### Which biaxial strain in the (0001) plane gives TiSiC2 (R3m) the wanted minimum optical phonon frequency

This entry records a search over biaxial strain in the (0001) plane for TiSiC2 (R3m). The target is a minimum optical phonon frequency of 191.7 cm⁻¹, within 0.7 cm⁻¹, and each run is a PET-MAD-S 1.6+D3(BJ) calculation in UPET. The available runs cover -1, 0, +1 and +2 % and nothing in between.

At 0 % the result is 197.6 cm⁻¹.

That is too high, and one run does not tell me which way to go, so I try +1 % next. It gives 202.3 cm⁻¹.

From a straight line through the last two runs I expect the target near -1.3 %, so I go to -1 %, the closest available. The result is 192.1 cm⁻¹.

That is within the tolerance, so I ended the search here after three runs.